### Search among crystals that contain nitrogen for a target elastic constant C44

Which of 12 crystals that contain nitrogen has an elastic constant C44 of 42.7 GPa, within 6.0 GPa? Candidates were calculated one at a time with PET-OMAD-S in UPET. The table below lists the formation energy of each candidate, taken from earlier calculations.

```
candidate	structure	formation energy (eV/atom)
Ti4C3N	Pm-3m	-1.2282
Sc2AlIn2N5	R3m	-0.9788
VN	NiAs type	-1.2980
TiZnN2	P3m1	-0.9581
Hf5GeN8	F-43m	-1.4820
Ti2NbCN2	I4mm	-1.4329
Al2Ga3BN6	P3m1	-0.8380
ScAlGa4N6	P3m1	-0.9149
VMoN2	R-3m	-0.7250
ZrTaV2N4	R-3m	-1.3149
TiV2N	P4/nmm	-0.9969
ZrWN	P4/nmm	-0.3194
```

Earlier results for crystals that contain nitrogen showed that those with a higher formation energy mostly had a lower elastic constant C44. This guided the choice of candidates. ZrTaV2N4 came first and gave an elastic constant C44 of 182.2 GPa. The value was above the target. A higher formation energy was needed, and Al2Ga3BN6, at -0.8380 eV/atom, gave 90.8 GPa. A straight line through the last two results put the target at a formation energy of about -0.5870 eV/atom. Of the candidates left, VMoN2 came nearest, at -0.7250 eV/atom, and gave 129.0 GPa. Against the rule of thumb, VMoN2 took the result further from the target. The formation energy was clearly not the only factor, and the search continued. Since the value exceeded the target, ZrWN, with its higher formation energy of -0.3194 eV/atom, was taken next, giving 37.2 GPa. This crystal met the target within the tolerance, so the search ended here.